### The defect formation energy of germanium vacancies in crystals that contain tellurium and the search for a prescribed value

The following question is considered: which of 9 germanium vacancies in crystals that contain tellurium has a defect formation energy of 1.2 eV, within 0.1 eV? The defect formation energy is obtained with PET-OMat-S in UPET 0.3.1, one candidate after another. For each candidate, the outward shift of the neighbours has already been calculated. The values are given below.

```
candidate   crystal structure                                       defect  mean outward shift of neighbours (Å)
Ge4SnTe4S                  Cm  Ge vacancy (next to 3 Te), cell of 29 atoms                                   0.1
Ge7Te6Se                   R3   Ge vacancy (site 3 of 3), cell of 27 atoms                                   0.0
GaGeTe                      –          Ge vacancy, sheet, cell of 23 atoms                                  -0.5
GeSn2Te4                 C2/m                 Ge vacancy, cell of 34 atoms                                   0.0
GeSb2Te4                    –          Ge vacancy, sheet, cell of 27 atoms                                  -0.2
GeSb2Te3Se                  –          Ge vacancy, sheet, cell of 27 atoms                                   0.1
GeBiSbTe4                   –          Ge vacancy, sheet, cell of 27 atoms                                  -0.2
Ge7Te4SeS2                 Cm   Ge vacancy (site 3 of 7), cell of 41 atoms                                   0.3
Ge2SnTe2Se               P3m1   Ge vacancy (3-fold site), cell of 23 atoms                                   0.0
```

For germanium vacancies in crystals that contain tellurium, a larger outward shift of the neighbours has mostly been found to go with a lower defect formation energy in earlier results, and the choice of the next candidate is guided accordingly. The first candidate is the Ge vacancy in Ge7Te6Se, for which a defect formation energy of 0.4 eV is obtained. The value is too low. The next candidate is therefore the Ge vacancy in GeSb2Te4, whose outward shift of the neighbours is smaller, at -0.2 Å, and for which 1.1 eV is obtained. This crystal is therefore the one that was sought, and the search ends.